**Picking a crystal from crystals that contain aluminium by its minimum direct gap**

One of 12 crystals that contain aluminium is wanted with a minimum direct gap of 0.36 eV, within 0.09 eV. Candidates are calculated one at a time with PBEsol, using GPAW. Before these calculations, the crystal structures had been relaxed with a different method, PBE.

The following table gives the known mean atomic mass for every candidate.

<table>
<tr><th>candidate</th><th>structure</th><th>mean atomic mass (u)</th></tr>
<tr><td>Al2GaSb3</td><td>P3m1</td><td>81</td></tr>
<tr><td>Al6Sb2AsP3</td><td>C2</td><td>48</td></tr>
<tr><td>AlInP2</td><td>R3m</td><td>51</td></tr>
<tr><td>Al2CdS4</td><td>spinel</td><td>42</td></tr>
<tr><td>Y3Al3In2N8</td><td>Cm</td><td>43</td></tr>
<tr><td>TaAlO4</td><td>P-4m2</td><td>45</td></tr>
<tr><td>Al8GaInSb10</td><td>Cm</td><td>81</td></tr>
<tr><td>LuScAl2O6</td><td>P-3m1</td><td>37</td></tr>
<tr><td>Sc2Al3GaN6</td><td>C2/m</td><td>27</td></tr>
<tr><td>AlCl3</td><td>Cmcm</td><td>33</td></tr>
<tr><td>AlInO3</td><td>R3m</td><td>38</td></tr>
<tr><td>Al8GaInAs10</td><td>Cm</td><td>57</td></tr>
</table>

In earlier calculations on crystals that contain aluminium, a higher mean atomic mass has mostly been accompanied by a smaller minimum direct gap, which gives the search a sensible direction.

The first candidate is Al6Sb2AsP3, and its minimum direct gap comes out at 0.78 eV. The value lies above the target. A higher mean atomic mass is needed, and AlInP2, with 51 u, gives 1.35 eV. Against expectation, AlInP2 takes the value away from the target. The mean atomic mass alone cannot decide the matter, and the search goes on. Since the value is above the target, the search moves to a crystal with a higher mean atomic mass, namely Al8GaInAs10 (57 u), which gives 1.14 eV. Being too high, the result points towards a higher mean atomic mass, so Al2GaSb3 is tried next. Its mean atomic mass is 81 u, and it yields 0.38 eV. With that, the target of 0.36 eV is met within the tolerance, and the search has found its crystal after four runs.